Screening crystals of space group Pm for a chosen mean nearest-neighbour distance

In this section I try to find which of 13 crystals of space group Pm has a mean nearest-neighbour distance of 2.416 Å to within 0.030 Å, calculating the mean nearest-neighbour distance of one candidate after another with PBE in VASP. The table below lists the known mean atomic mass of all the candidates.

```
candidate     mean atomic mass (u)
TiNb3Ru5W                      102
Hf3Ge3N8                        62
CrCoNi2B4                       34
Y2AlGa3In2N8                    47
NiAgPt2Si4                      84
HfCo2PtSi4                      75
LuYAl2O6                        41
In3B5As8                        62
Ir4Si3Ge                       116
ZrTi3Si2Ge2                     55
Ga10As4PN5                      55
ZnCdGe2O4                       48
KAgH2O2                         30
```

Among crystals of space group Pm, previous results suggest that when the mean atomic mass is higher, the mean nearest-neighbour distance is mostly larger too, so this relation was used to select candidates. The first candidate is LuYAl2O6, whose mean nearest-neighbour distance comes out as 1.938 Å. This is too low, so the next candidate should have a higher mean atomic mass: NiAgPt2Si4, with a mean atomic mass of 84 u, which gives 2.397 Å. This is close enough to the target of 2.416 Å, so this crystal is the one that was sought, found after two runs.